### The distance to the site's neighbours of BeF2 (P3_121) as the share of Be replaced by Li is varied

The task is to find the share of Be replaced by Li at which BeF2 (P3_121) has a distance to the site's neighbours of 1.8113 Å, to within 0.0100 Å, using calculations with PBE in the unnamed plane-wave code. The calculations in this exercise can only be run at the following settings: 0, 5.56, 11.11 and 16.67 %.

The first calculation, at 0 %, yields 1.5643 Å. Run one took an extreme setting and fell short. Settings on one side are all that is left. Trying 5.56 % gives 1.8135 Å. Since the value now falls within the tolerance, no further runs are needed, and the search finishes after two runs. For an exact value of 1.8113 Å, interpolation between the runs gives a setting of about 5.51 %.